The task was to set the strain along [1-100] under uniaxial stress so that Ga5As2P3 (R3m) had a density of 4.55 g/cm³, within 0.01 g/cm³. Calculations with PBE in VASP answered it. The answer had to come from runs at -4.5, -3, -1.5 and 0 %. Those were the only settings allowed.

The first run was at 0 %. It gave 4.47 g/cm³. So far the result was too low. It is known that stretching a crystal usually lowers its density. That pointed to -3 % as the next setting. The run gave 4.55 g/cm³. This was within the tolerance. The search stopped.